Locating the pressure at which MgCdS2 (R-3m) attains a target band gap

For MgCdS2 (R-3m), we seek the pressure that yields a band gap of 1.463 eV to within 0.007 eV, by means of PBE calculations in Quantum ESPRESSO. Runs are available exclusively at 0, 4, 8 and 12 GPa, and no intermediate settings were examined.

The first calculation, at 12 GPa, gives 1.500 eV.

With the extreme setting yielding an excessive value in the first run, the remaining candidates all lie on a single side. The subsequent calculation at 4 GPa returns 1.422 eV.

The last two runs, joined by a straight line, indicate a setting of about 8.2 GPa. The nearest available choice is 8 GPa, returning 1.466 eV.

The target is reproduced within the tolerance, and the search terminates at this point.